For Nb2O5 (Pmmn), runs with LDA in VASP 6.6.1 search for the biaxial strain in the (010) plane that brings the minimum direct gap to 2.71 eV, within 0.01 eV. At settings other than 0, +0.75, +1.5 and +2.25 %, no runs can be done.

First run: 0 %, giving 2.64 eV.

Starting from an extreme setting gave a value that was too low. That leaves settings on one side only, and +0.75 % comes next, with a result of 2.71 eV. This falls within the tolerance, so the search for 2.71 eV ends with two runs.